Which of these 10 crystals that contain selenium reaches a formation energy of -0.492 eV/atom, to within 0.030 eV/atom? Candidates were calculated one by one, PET-OMat-S+D3(BJ) in UPET.

Known beforehand for each candidate is its mean atomic mass:

| candidate | mean atomic mass (u) |
|---|---|
| Al2In4Se3S3 (Cm) | 70.53 |
| ZnCd5SeS5 (Cm) | 72.23 |
| Sb4Te3Se3 (C2/m) | 110.68 |
| Bi4Sb4TeSe5S6 (Pm) | 101.89 |
| Mg3HgSe4 (P-43m) | 73.67 |
| Sb4Se3SI4 (Pm) | 105.30 |
| MgCdHg2SeS3 (Pm) | 89.13 |
| MgScSe2I (P2/m) | 70.82 |
| BiSb3Te3Se3 (Pm) | 119.40 |
| W4Se3S5 (Cm) | 94.38 |

In crystals that contain selenium, the mean atomic mass and formation energy have mostly moved together in earlier results: a higher mean atomic mass, a higher formation energy. That is used to pick the next candidate.

I started with BiSb3Te3Se3. Result: -0.215 eV/atom.

Too high. Moving to a lower mean atomic mass, I ran Sb4Se3SI4 (mean atomic mass 105.30 u) and got -0.494 eV/atom.

This crystal meets the target within the tolerance. Total: two runs.